### Using thickness of a film with (11-20) faces to adjust the electron affinity of Al2CS (R3m)

Calculations with PBE in the unnamed code are used to answer one question: at which thickness of a film with (11-20) faces does Al2CS (R3m) reach an electron affinity of 3.82 eV, within 0.02 eV? Not every setting can be computed. The runs are limited to 3.5, 6.9, 10.4 and 13.8 Å.

The search begins at 6.9 Å, and this run gives 3.71 eV. Too low. Since one run gives no direction, the next run is at 10.4 Å, and it yields 3.81 eV. The result lies within the tolerance, so no further runs are needed.